### Selecting crystals that contain titanium by their formation energy

Calculations with revPBE in SIESTA were used to find which of 9 crystals that contain titanium has a formation energy of -1.518 eV/atom, within 0.100 eV/atom. We calculated one candidate at a time.

Earlier calculations provide the mean nearest-neighbour distance for every candidate. These values are given in the following table.

| candidate | mean nearest-neighbour distance (Å) |
|---|---|
| Ti3NbO8 (P2/m) | 1.99 |
| TiNbMo2 (P2/m) | 2.75 |
| TiO2 (Pnma) | 1.85 |
| TiWC2 (P4/mmm) | 2.17 |
| Ti2SnPb3O9 (P4/mmm) | 2.16 |
| TiMo (Cmmm) | 2.70 |
| LaTi2TaO8 (I-4m2) | 1.90 |
| Ba2TiPbO6 (Fm-3m) | 2.22 |
| Sr2ZrTiO6 (P4/mmm) | 2.18 |

Among crystals that contain titanium, a larger mean nearest-neighbour distance mostly goes with a higher formation energy, according to earlier results. We use this to guide the search.

1. We started with TiNbMo2, which gave -0.066 eV/atom.
2. The value was too high. The next candidate, Ba2TiPbO6, has a smaller mean nearest-neighbour distance of 2.22 Å, and it gave -2.323 eV/atom.
3. The last result fell short of the target. We therefore moved to a larger mean nearest-neighbour distance and calculated TiMo (2.70 Å), obtaining -0.070 eV/atom.

After three runs, no candidate met the search criterion. The values obtained, together with the selection rule, place the mean nearest-neighbour distance of the sought crystal between 2.22 Å and 2.70 Å. No remaining untested crystal has a mean nearest-neighbour distance in that range. The nearest value, -2.323 eV/atom, was obtained for Ba2TiPbO6.